Which of the crystals of two elements has the cohesive energy we want

To find, among 10 crystals of two elements, the one with a cohesive energy of 4.8 eV/atom, within 0.1 eV/atom, I calculated the candidates one by one using PBE0 in the unnamed code.

The table below lists the mean atomic mass of each candidate, which was already known.

\begin{tabular}{lrr}
\hline
candidate & structure & mean atomic mass (u) \\
\hline
Li2S & antifluorite & 15 \\
AlB2 & AlB2 type & 16 \\
SiF4 & I-43m & 21 \\
Li2Te & antifluorite & 47 \\
Na2Te & antifluorite & 58 \\
Li2O & antifluorite & 10 \\
SrF2 & fluorite & 42 \\
Rb2S & antifluorite & 68 \\
HgF2 & fluorite & 80 \\
TeO2 & Pbca & 53 \\
\hline
\end{tabular}

Among crystals of two elements, a higher mean atomic mass has mostly gone with a lower cohesive energy in earlier results, which helped decide which candidate to try.

I started with AlB2, whose cohesive energy came out at 5.3 eV/atom. That is too high, so next I took a crystal with a higher mean atomic mass: SiF4, whose mean atomic mass is 21 u. It gave 4.8 eV/atom. That matches 4.8 eV/atom, so this crystal is the one the search was after.